This search looked for the biaxial strain in the (0001) plane that brought the density of AlGaO3 (R3c) to 5.11 g/cm³, with a tolerance of 0.01 g/cm³, using MACE-MPA-0 in MACE. The set of settings at which runs could be made was restricted to -1.6, -0.8, 0, +0.8 and +1.6 %.

The first run, at -0.8 %, gave 5.22 g/cm³. At this point the result was too high. It is known that stretching a crystal usually lowers its density. The search therefore moved to 0 %, which gave 5.16 g/cm³. A linear estimate from the last two runs put the target at about +0.67 %, so the next run was made at the nearest available setting, +0.8 %. It gave 5.11 g/cm³. With the result within the tolerance around the target of 5.11 g/cm³, the search was complete after three runs.